Choice of thickness of a film with (11-20) faces for a required surface energy in KLiNb2Se4 (P-3m1)

Task: find the thickness of a film with (11-20) faces at which the surface energy of KLiNb2Se4 (P-3m1) reaches 0.813 J/m², within 0.005 J/m². Calculations use PET-OMat-S in UPET. Results can be obtained only for 3.5, 5.3, 7 and 8.8 Å.

First run, at 8.8 Å: 0.825 J/m². Run one was made at an extreme setting and came out too high. That leaves settings on one side only. 7 Å is next, with a result of 0.811 J/m². This is within the tolerance. The search ends after two runs.